At what pressure does SnO2 (rutile) attain a density of 7.071 g/cm³, to within 0.009 g/cm³? Calculations with rigid-ion Morse in LAMMPS are used to answer this. Within this study, a crystal can be evaluated at 0, 1.5, 3 and 6 GPa only.

The search begins at 0 GPa, where the result is 6.971 g/cm³.

So far the value is too low. It is known that pressure raises the density. The search therefore moves to 3 GPa, and the result is 7.066 g/cm³. This is within the tolerance around the target, and no further runs are needed. The search required two runs in total.